### Searching crystals that contain zirconium for a target formation energy

This page records a search among 12 crystals that contain zirconium for a formation energy of -1.451 eV/atom, with a tolerance of 0.100 eV/atom. Each candidate is calculated in turn with PBEsol in VASP 6.6.1.

The mean nearest-neighbour distance of each candidate is already known from earlier calculations and is listed below.

```
candidate,mean nearest-neighbour distance (Å)
Sr3ZrTiO7 (I4mm),2.1273
SrZrN2 (R-3m),2.3531
ZrPt2SnS8 (C2/m),2.4201
ZrHfSiSnS8 (Pmmm),2.4259
ZrHfSe4 (P4/mmm),2.8044
ZrHf5N8 (R-3m),2.1008
NaLaZr2O6 (Cm),2.1255
KScZr2O6 (Amm2),2.0892
ZrWN2O2 (C2/m),1.9404
BaZrSnPbO6 (Pmmm),2.2300
BaZrNi2Sb2 (R3m),2.6247
ZrHf4N5 (I4/mmm),2.2423
```

Among crystals that contain zirconium, a larger mean nearest-neighbour distance has mostly gone with a higher formation energy in earlier results. We use this to choose the next candidate.

We start with ZrHfSe4, which gives -1.006 eV/atom. The result is too high. Choosing a smaller mean nearest-neighbour distance, we take BaZrNi2Sb2, whose mean nearest-neighbour distance is 2.6247 Å, and get -0.695 eV/atom. With BaZrNi2Sb2, the result moves further from the target rather than closer, so the mean nearest-neighbour distance alone cannot guide the search. We keep going. Since the value is too high, a crystal with a smaller mean nearest-neighbour distance comes next. That is ZrHfSiSnS8, at 2.4259 Å, and it yields -0.871 eV/atom. Too high, then, so we look for a smaller mean nearest-neighbour distance and pick BaZrSnPbO6 (2.2300 Å). The result is -2.443 eV/atom. From a straight line through the last two results, the mean nearest-neighbour distance we want is about 2.3536 Å. The nearest remaining candidate is SrZrN2 (2.3531 Å), giving -1.491 eV/atom. That matches the target of -1.451 eV/atom, and the search stops after five runs.